Among crystals of three elements, a crystal with a given Young's modulus

Among 15 crystals of three elements, the aim is to find one with a Young's modulus of 193.3 GPa, within 10.0 GPa, by calculating the Young's modulus with PET-MAD-S 1.6 in UPET 0.3.1 for one candidate after another.

Listed below is the volume per atom of each candidate, taken from earlier calculations.

```json
[
  {"candidate": "Y2Sc3N5 (I4/mmm)", "volume per atom (Å³)": 12.785},
  {"candidate": "CaPbF4 (P4/mmm)", "volume per atom (Å³)": 15.423},
  {"candidate": "ZrIn3N4 (Pm-3m)", "volume per atom (Å³)": 12.606},
  {"candidate": "Cs2SnI6 (Fm-3m)", "volume per atom (Å³)": 44.926},
  {"candidate": "Al4SiC2 (R3m)", "volume per atom (Å³)": 13.693},
  {"candidate": "Pt2SiSn (Pmc2_1)", "volume per atom (Å³)": 17.809},
  {"candidate": "Ta6C2N (P312)", "volume per atom (Å³)": 13.611},
  {"candidate": "V4N3O (Pm-3m)", "volume per atom (Å³)": 8.735},
  {"candidate": "Ti2SiGe (Pmmm)", "volume per atom (Å³)": 15.164},
  {"candidate": "Zr2RuSi (P6_3/mmc)", "volume per atom (Å³)": 19.121},
  {"candidate": "Ga5As4P (Imm2)", "volume per atom (Å³)": 22.279},
  {"candidate": "In5As4P (Imm2)", "volume per atom (Å³)": 27.854},
  {"candidate": "AgAuSn (R3m)", "volume per atom (Å³)": 20.396},
  {"candidate": "MgSiAs2 (R-3m)", "volume per atom (Å³)": 18.822},
  {"candidate": "Sc3In2N5 (Immm)", "volume per atom (Å³)": 11.797}
]
```

Since earlier results for crystals of three elements show a larger volume per atom mostly going with a lower Young's modulus, the candidates are chosen accordingly.

1. The search starts with AgAuSn, which gives 43.3 GPa.
2. The value falls short, so the choice falls on a smaller volume per atom: V4N3O (8.735 Å³) yields 193.4 GPa.

Since this is within the tolerance of the target value, this crystal is the one that was looked for, found after two runs.